This search asks which of 12 crystals of two elements reaches an electronic permittivity of 7.34, within 0.20. We use PBE in VASP and calculate one candidate at a time. The table below lists the minimum direct gap for each candidate, taken from earlier calculations.

| candidate | minimum direct gap (eV) |
|---|---|
| CO2 (P4_32_12) | 6.688 |
| BaO (P6_3/mmc) | 2.297 |
| AlF3 (ReO3 type) | 8.236 |
| Zr3N4 (I-43d) | 1.698 |
| Ga2O3 (Pbcn) | 2.257 |
| SrC2 (C2/c) | 2.619 |
| BeF2 (P3_121) | 8.437 |
| TiO2 (Fd-3m) | 3.233 |
| Sc2O3 (R-3c) | 4.228 |
| BeTe (zinc blende) | 3.626 |
| BeO (zinc blende) | 7.367 |
| Al2O3 (Pnnm) | 3.396 |

For crystals of two elements, earlier results show that the minimum direct gap and the electronic permittivity mostly move in opposite directions, so that a larger minimum direct gap goes with a lower electronic permittivity. We used this trend to pick the next candidate.

The first candidate is Al2O3, and its electronic permittivity comes out as 2.54. Since we are below the target, we look for a smaller minimum direct gap. For Zr3N4 it is 1.698 eV, and the result is 7.22. So this is the crystal that was sought, and the search ends at this point.